Among 14 films with (11-20) faces, I looked for one with an electron affinity of 2.78 eV, give or take 0.08 eV. Each candidate was calculated separately with HSE06 in VASP. For the geometries, I used structures that had already been relaxed with LDA, a different method. For each candidate, the band gap is already available from earlier calculations:

```
candidate         crystal structure                    film  band gap (eV)
Ga4SbAsP2(11-20)                  –  8 Å, As at the surface          1.590
Al3BAs4(11-20)                  R3m                   7.7 Å          1.539
NaLuS2(11-20)                  R-3m                   7.6 Å          3.563
Ga4BiSbP2(11-20)                  –  8 Å, Bi at the surface          1.405
Sc2InN3(11-20)                 P3m1                   5.2 Å          1.952
Al2BiAs(11-20)                  R3m                   8.4 Å          1.208
Cd3Te2Se(11-20)                P3m1                   8.9 Å          2.274
AlB3As2P2(11-20)                R3m                   8.5 Å          1.115
ScAlN2(11-20)                 P-6m2                   7.0 Å          2.071
AlGaPN(11-20)                  P3m1                   8.6 Å          2.076
InGaZnO4(11-20)                 R3m                   4.9 Å          2.660
ZnS(11-20)                      R3m                   7.5 Å          4.022
Cd2TeS(11-20)                  P3m1                   8.6 Å          2.474
CdHgSeS(11-20)                  R3m                   8.4 Å          1.928
```

The earlier results for films with (11-20) faces point to a trend: a larger band gap mostly goes along with a smaller electron affinity. That's what guides the choice here. The first calculation is for AlGaPN(11-20). It gives 3.23 eV. That's above the target. Next is InGaZnO4(11-20), whose band gap is larger at 2.660 eV, and it gives 4.03 eV. InGaZnO4(11-20) went in the opposite direction to what the band gap suggested, so the band gap is only a rough guide. Since the result is above the target, I picked a crystal with a larger band gap, ZnS(11-20) with 4.022 eV, and got 2.80 eV. This crystal fits 2.78 eV, which means the search is over after three runs.